We want to find the biaxial strain in the (0001) plane that brings the mean nearest-neighbour distance of GaBS2 (P-6m2) to 2.101 Å, give or take 0.002 Å, using rev-vdW-DF2 in VASP. Runs can be done at -2.4, -1.2, 0, +1.2 and +2.4 %, but not at any setting in between or beyond.

The search begins at 0 %, with a result of 2.081 Å. The current result is too low. Given that stretching a crystal usually moves its atoms apart, the setting +1.2 % is the sensible next step, and it yields 2.090 Å.

From a straight line through the two latest results, the target should be reached at about +2.7 %. Running at +2.4 %, the nearest option, gives 2.100 Å. This result is close enough, so no further runs are needed.

For reference, here are all the runs in the order they were carried out.

| strain (%) | mean nearest-neighbour distance (Å) |
|---|---|
| 0 | 2.081 |
| 1.2 | 2.090 |
| 2.4 | 2.100 |